# Screening crystals that contain zinc for a target elastic constant C33

Candidates come from a set of 11 crystals that contain zinc, and MACE-MPA-0 calculations in MACE give the elastic constant C33 of each in turn until one reaches 164.74 GPa, within 6.00 GPa. The following table lists the volume per atom for each candidate, taken from earlier calculations.

```
candidate,structure,volume per atom (Å³)
Mg2ZnCdTe4,R3m,33.85
ZnCdHgTe3,P3m1,34.52
Zn2AlAgTe4,I-42m,30.72
Mn2ZnNi3,P4/mmm,12.42
MgZn4SeS4,R3m,21.54
ZnSnO3,R-3,11.89
ZnBeCdSe3,P3m1,23.54
MgZnCd4O6,P3m1,15.39
Zn5PbTe5Se,P3m1,31.25
Mg3ZnO4,P3m1,12.23
ZnPb6Te7,R-3m,33.60
```

Among crystals that contain zinc, a larger volume per atom mostly goes with a lower elastic constant C33, according to earlier results. The search uses this to choose among the candidates.

1. We start with Zn2AlAgTe4, which gives 54.43 GPa.
2. Since the value is too low, the next choice is Mn2ZnNi3, with a smaller volume per atom of 12.42 Å³. The calculation returns 180.19 GPa.
3. A straight line through the last two results puts the target at a volume per atom of about 14.67 Å³. Of the remaining candidates, MgZnCd4O6 comes nearest (15.39 Å³) and gives 162.07 GPa.

This crystal matches the target of 164.74 GPa, so no further candidate is needed.